Calculations with PBE in Quantum ESPRESSO 7.5 are made for one candidate after another, to find which of 14 crystals that contain phosphorus has a volume per atom of 24.02 Å³ within 0.60 Å³.

The table below gives the known mean atomic mass of every candidate.

| candidate | structure | mean atomic mass (u) |
|---|---|---|
| GaIn5P6 | P3m1 | 69.1 |
| YP | rock salt | 59.9 |
| TaVP2 | Imm2 | 73.5 |
| Zn4P2S | P4/mmm | 50.8 |
| Ti2PN | R-3m | 35.2 |
| MgIrP2 | R3m | 69.6 |
| In4AsP3 | Cm | 78.4 |
| K4CdP2 | R-3m | 47.2 |
| AlGa3PN3 | P3m1 | 38.6 |
| Ga4As3P | R3m | 66.8 |
| ScPO4 | I4_1/amd | 23.3 |
| CaAg2P2 | I4/mmm | 63.6 |
| AlInAsP | Pmm2 | 61.9 |
| Bi4P | I4/mmm | 173.4 |

Among crystals that contain phosphorus, a higher mean atomic mass has in earlier results mostly gone with a larger volume per atom. The search makes use of this. For the first candidate, AlGa3PN3, the volume per atom is found to be 13.65 Å³. Since the result is too low, In4AsP3 is chosen next for its higher mean atomic mass of 78.4 u. The result is 27.15 Å³. Drawing a straight line through the two latest results gives a mean atomic mass of about 69.2 u. GaIn5P6, with 69.1 u, is closest among those left and yields 25.46 Å³. By a linear estimate from the last two results, the target corresponds to a mean atomic mass of about 61.2 u. The nearest remaining candidate is AlInAsP, at 61.9 u. It gives 24.85 Å³. The value lies above the target. The next candidate has a lower mean atomic mass: YP, at 59.9 u, which gives 22.77 Å³. Status: no match. Wanted mean atomic mass: between 59.9 u and 61.9 u, as inferred from the results so far and the search rule. Untried candidates in that range: none. Closest result: AlInAsP, 24.85 Å³.